Searching crystals of space group Pm-3m that contain bromine for a given band gap

Here the aim is to find, among 15 crystals of space group Pm-3m that contain bromine, one with a band gap of 0.66 eV, within 0.10 eV. The calculations use PBEsol in VASP and cover one candidate at a time.

The following table collects known values. It lists the formation energy of each candidate, as found in earlier calculations.

```
candidate,formation energy (eV/atom)
Na3LiBr4,-1.6537
CsRb3Br4,-1.8612
La3GaBr3,-1.5109
Rb4Br3F,-1.9722
Ca3AsBr3,-1.8890
Cs3RbBr4,-1.8845
Rb3NaBr4,-1.7651
K4BrF3,-2.3439
RbNa3Br4,-1.6511
KLi3Br4,-1.5923
RbAg3Br4,-0.5994
Cs3KBr4,-1.8682
Cs3LiBr4,-1.6912
Rb3AgBr4,-1.3659
Na4Br3F,-1.8111
```

The choice is guided by earlier results. For crystals of space group Pm-3m that contain bromine, those with a higher formation energy mostly show a smaller band gap.

1. The search begins with Rb3NaBr4, which gives 3.81 eV.
2. The result is too high. The next candidate is Rb3AgBr4, with a higher formation energy of -1.3659 eV/atom. It gives 1.41 eV.
3. The value is too high. So the search moves to a higher formation energy. The next candidate is RbAg3Br4 (-0.5994 eV/atom), which gives 0.67 eV.

So this crystal meets the target of 0.66 eV. The search stops.